### On the biaxial strain in the (001) plane required for a given in-plane stress of AlGa6InN8 (P-42m)

At what biaxial strain in the (001) plane does the in-plane stress of AlGa6InN8 (P-42m) reach 5.252 GPa, to within 0.600 GPa? This question is addressed here by calculations with PBE in Quantum ESPRESSO 7.5. The set of settings at which calculations were possible is limited to -2.4, -1.2, +1.2 and +2.4 %.

A first run is made at -1.2 %, giving -3.024 GPa. The search has so far produced a value that is too low. As more stretching needs more tensile stress, the next run is made at +1.2 %, which returns 2.608 GPa. The last two results, joined by a straight line, indicate a setting of about +2.3 %. The next run uses the closest available value, +2.4 %, and gives 5.102 GPa. This value meets the target of 5.252 GPa within the tolerance, so no further runs are required.